This part looks for the biaxial strain in the (001) plane that gives TiO2 (Pbca) a mean nearest-neighbour distance of 1.868 Å, within 0.001 Å. All runs use PET-OMat-S in UPET 0.3.1. The workflow supports runs at -4.5, -3, -1.5 and 0 % and at no other settings.

At 0 %, the first run gives 1.887 Å. With the value too high at this point, the physics helps: stretching a crystal usually moves its atoms apart. Following that, the next setting is −1.5 %, which gave 1.876 Å. The linear estimate from the last two runs is about −2.6 %. The nearest setting we can use is −3 %, and it gives 1.868 Å. That is within the tolerance, so the search stops here.

For reference, here are all the runs described above, in the order we made them.

| strain (%) | mean nearest-neighbour distance (Å) |
|---|---|
| 0 | 1.887 |
| −1.5 | 1.876 |
| −3 | 1.868 |